Using r2SCAN in the unnamed plane-wave code, we calculate the Drude plasma energy of 9 crystals that contain copper one at a time until one lies within 0.1 eV of 5.4 eV. These calculations start from structures relaxed with PBEsol.

Previous calculations provide the Fermi velocity of each candidate. The table lists them.

| candidate | mean Fermi velocity (×10⁵ m/s) |
|---|---|
| AlCuAg2 (P3m1) | 9.07 |
| Al2CuRh (P4/mmm) | 7.43 |
| InCuAu (half-Heusler) | 11.42 |
| CoCu2Mo (P4mm) | 3.36 |
| NiCu2Pt (F-43m) | 2.72 |
| Al2CuAg (Pmm2) | 8.79 |
| CoCuAgMo (F-43m) | 2.85 |
| Ti2InCu (I4/mmm) | 3.59 |
| CuIr (P-3m1) | 4.34 |

For crystals that contain copper, earlier results link a higher Fermi velocity to a higher Drude plasma energy in most cases. The choice of candidates follows this rule.

The first candidate is CuIr. Its Drude plasma energy comes out as 6.5 eV. We need a lower value and therefore a lower Fermi velocity. The next candidate, NiCu2Pt (2.72 ×10⁵ m/s), yields 5.1 eV. Drawing a straight line through the last two results gives a Fermi velocity of about 3.07 ×10⁵ m/s for the target. Next, then, is CoCuAgMo (2.85 ×10⁵ m/s), with 3.4 eV. The result for CoCuAgMo moved away from the target, against the rule of thumb. The Fermi velocity is therefore not all that counts, and the search goes on. We need a higher value and therefore a higher Fermi velocity. The next candidate, Ti2InCu (3.59 ×10⁵ m/s), yields 5.4 eV. The search ends with this crystal, which meets the target after four runs.